**Matching a target ionisation energy within a set of films with (010) faces that contain phosphorus**

The question is which of 10 films with (010) faces that contain phosphorus has an ionisation energy of 5.2 eV, within 0.1 eV. The ionisation energy is calculated for one candidate at a time with LAK in VASP 6.6.1. For the structures themselves, a relaxation with PBEsol was done first, and these calculations start from it.

For each candidate we already have the band gap from earlier calculations:

| candidate | crystal structure | film | band gap (eV) |
|---|---|---|---|
| AgPS3(010) | C2/m | 10.1 Å | 1.86 |
| Al2GaP3(010) | – | 12 Å, P at the surface | 1.91 |
| BaPCl(010) | Cc | 4.7 Å | 1.75 |
| Al2GaSbP2(010) | – | 12 Å, Sb at the surface | 0.52 |
| Ga2InSb2P(010) | Imm2 | 8.6 Å | 0.45 |
| Ga3In2As3P2(010) | Imm2 | 8.1 Å | 1.26 |
| AlIn2Sb2P(010) | Imm2 | 11.0 Å | 0.64 |
| Al2GaInP4(010) | Cm | 9.8 Å | 1.64 |
| AlIn2P3(010) | Imm2 | 18.2 Å | 1.84 |
| AlB3PN3(010) | Cm | 7.0 Å | 1.29 |

In films with (010) faces that contain phosphorus, the band gap and ionisation energy have tended to move together in earlier results: a larger band gap mostly means a higher ionisation energy. That guides the search.

The first candidate, Al2GaInP4(010), gives 5.9 eV.

The value is above the target. A crystal with a smaller band gap is needed, so I took Ga3In2As3P2(010) (band gap of 1.26 eV), and it gives 5.2 eV.

With this result the crystal counts as a match for 5.2 eV, and no further candidates need to be checked.